### Screening of crystals that contain titanium for a target density of states near the Fermi level

Sought: a crystal, out of 13 crystals that contain titanium, whose density of states near the Fermi level is within 0.030 states/eV per atom of 0.900 states/eV per atom. Method: PBEsol. Program: GPAW. One candidate per run.

Values of the mean nearest-neighbour distance from earlier calculations are given for each candidate in the table below.

| candidate | structure | mean nearest-neighbour distance (Å) |
|---|---|---|
| TiH2 | I4/mmm | 1.90 |
| TiTeO | P3m1 | 2.26 |
| Ti2NbN3 | P-3m1 | 2.12 |
| ZrTiMoN3 | P3m1 | 2.15 |
| Ti2Pd3 | Cmcm | 2.61 |
| TiSnC2 | R-3m | 2.24 |
| Ti5Ni3 | P4/mmm | 2.58 |
| TiP | P6_3/mmc | 2.44 |
| TiVMnCo | P4mm | 2.48 |
| Ti3Ga2Cu3B | Amm2 | 2.38 |
| TiZnAu6 | P4/mmm | 2.83 |
| TiTaCo2 | P4/mmm | 2.59 |
| Zr3Ti3SiGe2 | P-62m | 2.66 |

Earlier results for crystals that contain titanium show that those with a larger mean nearest-neighbour distance mostly have a higher density of states near the Fermi level. This guides the choice of candidates.

Run 1: TiTaCo2, density of states near the Fermi level 1.318 states/eV per atom.

The result is too high. TiSnC2, with a smaller mean nearest-neighbour distance of 2.24 Å, follows and gives 0.212 states/eV per atom.

The result is too low. Ti5Ni3, with a larger mean nearest-neighbour distance of 2.58 Å, follows and gives 1.097 states/eV per atom.

A straight line through the last two results puts the target at a mean nearest-neighbour distance of about 2.50 Å. Of the remaining candidates, TiVMnCo comes nearest (2.48 Å). It gives 0.876 states/eV per atom.

This crystal satisfies the tolerance for the target value 0.900 states/eV per atom, which ends the search after four runs.